The goal is an ionisation energy of 7.466 eV, within 0.100 eV, among 12 films that contain strontium. We calculate candidates one by one with PBEsol in the unnamed code.

The following table gives the band gap of the candidates, taken from earlier calculations.

| candidate | crystal structure | film | band gap (eV) |
|---|---|---|---|
| SrCl2(100) | Pnnm | 16.5 Å | 5.0 |
| BaSrZn2S2O2(010) | Amm2 | 9.6 Å | 2.0 |
| Ba2SrS3(010) | Immm | 9.3 Å | 2.1 |
| SrTiO3(100) | I4/mcm | 11.0 Å | 2.6 |
| SrCa2F6(10-10) | P-3m1 | 10.2 Å | 5.9 |
| Sr2ZnAsP(100) | Cmc2_1 | 8.4 Å | 0.6 |
| Ba6Sr5Ca4S15(100) | – | 11 Å, Ca at the surface | 1.5 |
| SrF2(110) | fluorite | 6.1 Å | 5.4 |
| SrCuAs(11-20) | P6_3/mmc | 6.3 Å | 0.2 |
| Sr5TeSe4(001) | I4/m | 6.3 Å | 2.3 |
| SrCu2SiS4(100) | I-42m | 6.1 Å | 1.5 |
| SrCaO4(100) | I422 | 9.7 Å | 2.4 |

For films that contain strontium, earlier results link a larger band gap to a higher ionisation energy in most cases, and we pick candidates accordingly. Our first calculation, for SrTiO3(100), yields 6.309 eV. The result is too low. Next comes SrCl2(100), whose band gap is larger at 5.0 eV, and it yields 7.529 eV. That makes this crystal the one we want, and we stop here.